This entry searches for the strain along [110] under uniaxial stress at which Al2SbAs (P-4m2) has a mean nearest-neighbour distance of 2.5355 Å, within 0.0006 Å. All runs use PBEsol in Quantum ESPRESSO. Runs are available only at -2, -1, 0, +1 and +2 %.

Run 1 at 0 % gives 2.5319 Å. So far the value is too low. The search moves to +2 % because stretching a crystal usually moves its atoms apart. Result: 2.5385 Å. A straight line through the two latest runs meets the target at about +1.1 %. At +1 %, the nearest setting, the run gives 2.5351 Å. This meets the target of 2.5355 Å. No further runs.